Calculations at the HSE03 level in VASP are used here to find, one by one, which of 11 crystals of three elements has a band gap of 3.887 eV, within 0.100 eV. All structures come from an earlier relaxation with PBEsol.

The mean atomic mass is already known for each candidate and is listed below.

```
candidate,mean atomic mass (u)
ZnSiAs2 (I-42d),61
GaIn3N4 (Pm),59
ScAlN2 (C2/m),25
TiSnO4 (I-4m2),38
Hg4Se3S (P3m1),134
Sc5GaN6 (P2/m),32
Ti3InN (Pm-3m),54
Sr3NCl3 (Pm-3m),55
CsCuSe2 (Cmcm),89
LiCoO2 (R-3m),24
Cd4Se3S (P3m1),90
```

For crystals of three elements, earlier results indicate that band gap mostly falls where mean atomic mass is higher. The search uses this to pick candidates.

For the first candidate, Hg4Se3S, the band gap comes out at 0.000 eV. The value lies below the target. A candidate with a lower mean atomic mass is needed. Sc5GaN6, at 32 u, gives 1.108 eV. Too low. Next is LiCoO2, whose mean atomic mass of 24 u is lower, with a result of 3.874 eV. Being within the tolerance, this crystal concludes the search.